Finding the biaxial strain in the (001) plane that gives Ba2ZrSnO6 (Fm-3m) the wanted minimum direct gap

At which biaxial strain in the (001) plane does the minimum direct gap of Ba2ZrSnO6 (Fm-3m) reach 5.41 eV, within 0.03 eV? We answer this with HSE06@PBE calculations in GPAW. The crystal structures had been relaxed beforehand with PBE. The choice is restricted to the settings -1, 0, +1 and +2 %, since runs are possible at these values only.

We start at 0 %, which gives 5.59 eV. The result lies above the target. To learn which way to go, we add a run at -1 %, which gives 5.75 eV. From a linear estimate based on the last two runs, the target lies at about +1.1 %. Running at +1 %, the nearest available setting, yields 5.42 eV. This meets the tolerance, and the search ends here, having taken three runs in total.